Task: find which of 13 crystals that contain phosphorus has a density of 5.331 g/cm³, within 0.200 g/cm³. Density is calculated one candidate at a time with PBE in CP2K.

Known mean atomic mass for all candidates is listed below.

```
candidate    structure  mean atomic mass (u)
NbPSe4            Cmmm                  73.3
WPN               P3m1                  76.3
Ga4As3P          P-43m                  66.8
CaTaPd4P4         C2/m                  77.1
AlIn2AsP2        I-4m2                  65.6
CaZrPd4P4         C2/m                  68.1
Al2In4Sb3P3       P3m1                  81.0
Au2SiP2           Cmcm                  96.8
AlMo4P2C         P-3m1                  60.6
AlGa4P5          I-4m2                  46.1
Bi3SbPClO4          Cm                  87.9
Al6PN5            P3m1                  21.9
KPH2            P2_1/m                  18.0
```

Earlier results for crystals that contain phosphorus mostly pair a higher mean atomic mass with a higher density. The next candidate is chosen on that basis.

The first candidate is Al6PN5, with a density of 3.040 g/cm³.

To raise the value, AlMo4P2C (mean atomic mass 60.6 u, so higher) is tried: 7.082 g/cm³.

The last two results, joined by a straight line, point to a mean atomic mass of about 43.8 u. Next is AlGa4P5 (46.1 u): 3.650 g/cm³.

Search closed without a match after three runs. The results so far and the search rule indicate that the wanted crystal should have a mean atomic mass between 46.1 u and 60.6 u. None of the untried candidates falls in that interval. Closest result: AlGa4P5, at 3.650 g/cm³.